## Searching for a wanted minimum direct gap across crystals of space group Cmmm

The task is to pick, from 13 crystals of space group Cmmm, a crystal whose minimum direct gap is 3.32 eV, give or take 0.20 eV. Each candidate is calculated in turn with revPBE, using GPAW. The crystal structures used here were relaxed beforehand with a different method, PBEsol. We already know the mean atomic mass of every candidate. It is shown in the table below.

| candidate | mean atomic mass (u) |
|---|---|
| TlBiI4 | 153.5 |
| Ta2O5 | 63.1 |
| Mg3ZnO4 | 25.3 |
| GeSnO4 | 42.6 |
| Mg2AlTlCl8 | 47.0 |
| Ca3ZnF8 | 28.1 |
| TlBiBr4 | 122.2 |
| SiGeO4 | 27.5 |
| ZnCd3F8 | 46.2 |
| Ba2SrTi3O9 | 43.3 |
| TiGeO4 | 30.7 |
| W2MoO9 | 50.6 |
| Mg3ZnF8 | 24.2 |

Let us use what is already known about crystals of space group Cmmm. For these crystals, earlier results show that a higher mean atomic mass mostly comes with a smaller minimum direct gap, and this helps us decide which candidate to try.

We start with Ta2O5, whose minimum direct gap comes out as 2.85 eV.

Since the value is too low, a crystal with a lower mean atomic mass is chosen next. This is W2MoO9, with 50.6 u, and it gives 1.03 eV.

With W2MoO9, the value went the wrong way, even though the rule of thumb suggested otherwise. This shows that the mean atomic mass alone does not decide the result. The search goes on. Since the value is too low, a crystal with a lower mean atomic mass is chosen next. This is Mg3ZnO4, with 25.3 u, and it gives 3.52 eV.

Because this result is within the tolerance, this crystal is the one we were looking for.